I wanted to find the thickness of a film with (110) faces at which HgSe (zinc blende) has a minimum direct gap of 1.35 eV (tolerance 0.05 eV), so I ran GPAW with RPBE at several settings. The structures themselves come from an earlier relaxation with PBE. Any run I do has to be at one of 4.4, 6.6, 8.9 and 11.1 Å, as no other settings are possible.

Starting at 6.6 Å, I got a value of 0.77 eV.

The result fell short of the target. I needed a second point to find the direction, so I tried 4.4 Å. That gave 1.34 eV. This meets the target of 1.35 eV within the tolerance, and I ended the search after two runs.